### Screening films that contain gallium for a target electron affinity

Which of 12 films that contain gallium has an electron affinity of 4.158 eV, to within 0.080 eV? To answer this, candidates are calculated one after another with PBEsol in VASP. The table below lists the band gap of the candidates, taken from earlier calculations.

```json
[
  {"candidate": "AlGaCu2O4(11-20)", "crystal structure": "P-3m1", "film": "5.8 Å", "band gap (eV)": 1.042},
  {"candidate": "AlGa3InP5(11-20)", "crystal structure": "R3m", "film": "5.9 Å", "band gap (eV)": 0.406},
  {"candidate": "AlGaIn2As3P(010)", "crystal structure": "Cm", "film": "10.3 Å", "band gap (eV)": 0.821},
  {"candidate": "AlGaB2N4(11-20)", "crystal structure": "P3m1", "film": "7.2 Å", "band gap (eV)": 2.180},
  {"candidate": "AlGa3Sb4(11-20)", "crystal structure": "P3m1", "film": "8.6 Å", "band gap (eV)": 0.892},
  {"candidate": "Ga2InAs3(010)", "crystal structure": "Cmc2_1", "film": "3.5 Å", "band gap (eV)": 1.596},
  {"candidate": "AlGa4P5(100)", "crystal structure": "I-4m2", "film": "5.8 Å", "band gap (eV)": 0.306},
  {"candidate": "MgScGaO4(11-20)", "crystal structure": "R3m", "film": "4.9 Å", "band gap (eV)": 3.046},
  {"candidate": "Ga2O3(100)", "crystal structure": "C2/m", "film": "11.9 Å", "band gap (eV)": 2.196},
  {"candidate": "AlGaO3(110)", "crystal structure": "C2/m", "film": "8.7 Å", "band gap (eV)": 2.631},
  {"candidate": "GaCuO2(11-20)", "crystal structure": "P6_3/mmc", "film": "5.9 Å", "band gap (eV)": 0.811},
  {"candidate": "Al2GaAs3(100)", "crystal structure": "Imm2", "film": "4.0 Å", "band gap (eV)": 1.732}
]
```

Earlier results for films that contain gallium show that those with a larger band gap mostly have a smaller electron affinity. This guides the choice of candidates.

AlGa3Sb4(11-20) is calculated first. Its electron affinity is 3.974 eV. Since the result is too low, the search moves to a smaller band gap. The candidate GaCuO2(11-20), whose band gap is 0.811 eV, gives 4.146 eV. This crystal therefore meets the target of 4.158 eV, and the search concludes after two runs.